Ga2In2Se3S (P3m1): finding the biaxial strain in the (0001) plane that gives the wanted band gap

The task is to find the biaxial strain in the (0001) plane that brings the band gap of Ga2In2Se3S (P3m1) to 1.423 eV, within 0.040 eV. Calculations with r2SCAN+rVV10 in VASP 6.6.1 answer it. These calculations start from structures that we relax beforehand with PBE+D3(BJ). At present the workflow accepts just the settings -3, -2, -1 and 0 %.

The first run, at 0 %, gives 0.961 eV. At the outermost setting the first run gives a value that is too low. The remaining candidates all lie on one side, and the next run, with -1 %, gives 1.147 eV. The change goes the right way but does not reach the target yet. A run further on, at -2 %, gives 1.338 eV. We move in the right direction but fall short, so the next run is at -3 %, further on. It yields 1.528 eV. Between -3 % and -2 %, which sit next to each other among the available settings, the result crosses 1.423 eV without either run landing within the tolerance. The search reports -2 % as the closest, at 1.338 eV. Linear interpolation gives about -2.4 %.